**Which of the crystals of space group P4/mbm has the wanted density of states near the Fermi level**

We look among 13 crystals of space group P4/mbm for one whose density of states near the Fermi level is 0.600 states/eV per atom, to within 0.020 states/eV per atom. Each candidate is calculated separately with r2SCAN in VASP.

Earlier calculations give the mean nearest-neighbour distance for each candidate, as follows.

```
candidate	mean nearest-neighbour distance (Å)
YB2C2	1.7529
KAsTe2	2.9840
MgSc2Ga2	2.7013
TaNb2B2	2.2348
Sc2AlSi2	2.5465
Zr3Ga2	2.7140
Mo3C2	2.2466
Sc2Ag2Sn	2.8262
Zr3Si2	2.6490
Hf3Si2	2.6193
La2MgCu2	2.9346
Mo3B2	2.1936
LiSc2Ga2	2.7090
```

Earlier results for crystals of space group P4/mbm show that those with a larger mean nearest-neighbour distance mostly have a higher density of states near the Fermi level. That guides the choice here. The first run, for LiSc2Ga2, gives 0.686 states/eV per atom. The result is above the target, so we move to a smaller mean nearest-neighbour distance. Hf3Si2 has 2.6193 Å and gives 0.611 states/eV per atom. This crystal meets the condition, and the search ends here.